A screen of films that contain gallium by surface energy

Among 16 films that contain gallium, one was sought with a surface energy of 1.257 J/m², within 0.060 J/m². The MACE-MPA-0 calculations, run in MACE, took one candidate at a time. Previous calculations supplied the starting point, namely the mean nearest-neighbour distance of each candidate, listed here.

| candidate | crystal structure | film | mean nearest-neighbour distance (Å) |
|---|---|---|---|
| MnGaCo2(110) | Heusler | 6.1 Å | 2.45 |
| GaInO3(0001) | R-3 | 4.7 Å | 2.01 |
| Al4GaAs5(100) | Imm2 | 4.0 Å | 2.44 |
| MgScGaO4(11-20) | R3m | 6.6 Å | 1.94 |
| CsGaS2(001) | C2/c | 16.6 Å | 2.60 |
| Li2GaRh(110) | F-43m | 4.2 Å | 2.53 |
| Al2Ga3SbP4(11-20) | R3m | 5.9 Å | 2.36 |
| Ga2SbP(11-20) | P3m1 | 6.1 Å | 2.43 |
| La2AlGa3Ni2(100) | Cmmm | 4.2 Å | 2.53 |
| GaInAs2(100) | C2 | 8.4 Å | 2.52 |
| GaIn2Te3(100) | C2/m | 12.8 Å | 2.93 |
| ThGa4Co(110) | Cmcm | 8.0 Å | 2.52 |
| ScAlGaN3(010) | Imm2 | 4.3 Å | 2.08 |
| GaIn4Sb5(100) | I-4m2 | 9.3 Å | 2.79 |
| GaPt(110) | P2_13 | 10.4 Å | 2.55 |
| GaAl3N4(010) | Cm | 4.7 Å | 1.84 |

Earlier results for films that contain gallium showed that those with a larger mean nearest-neighbour distance mostly had a lower surface energy, and this guided the choice. The first candidate was GaInAs2(100), with a surface energy of 0.473 J/m². Since the value was below the target, ScAlGaN3(010) was tried next, with a smaller mean nearest-neighbour distance of 2.08 Å. The result was 0.888 J/m². That was too low, so the next candidate had a smaller mean nearest-neighbour distance: GaAl3N4(010), with 1.84 Å. It gave 2.058 J/m². The last two points, on a straight line, placed the target at a mean nearest-neighbour distance of about 2.00 Å. Among those left, GaInO3(0001) with 2.01 Å came closest. Its result was 1.258 J/m². The match was close enough to 1.257 J/m², and the search among the crystals ended with this one.